At which biaxial strain in the (0001) plane does the strain normal to the plane of WTeS (P-6m2) reach −0.460 %, within 0.100 %? We answer this with LDA calculations in SIESTA. The workflow accepts only -2.4, -1.2, +1.2 and +2.4 % as settings, so the answer has to come from this list.

Our first run uses +2.4 % and returns −1.230 %. The current value is too low. Physics tells us that a crystal that is stretched in a plane usually gets thinner across it. On that basis we pick −1.2 % next and get 0.533 %. A straight line through the last two points meets the target at roughly +0.8 %. At +1.2 %, the nearest setting, we get −0.499 %. The result falls within the tolerance, and we stop after three runs.